Using LAMMPS 22 Jul 2025 and Stillinger-Weber, a series of runs was performed on GaN (zinc blende) to locate the strain along [110] under uniaxial stress at which its volume per atom equals 11.44 Å³ within 0.01 Å³. Calculations are available only at -1.6, -0.8, 0, +0.8 and +1.6 %.

Starting at 0 %, the calculation returns 11.48 Å³.

So far the value is too high. It is known that stretching a crystal usually gives it more volume. The search therefore continues with -1.6 %, and the result is 11.40 Å³.

Fitting a straight line to the two most recent points suggests about -0.80 %. The closest setting that can be used is -0.8 %, where the result is 11.44 Å³.

This result is close enough to the target, within the stated tolerance, and the search ends at this point.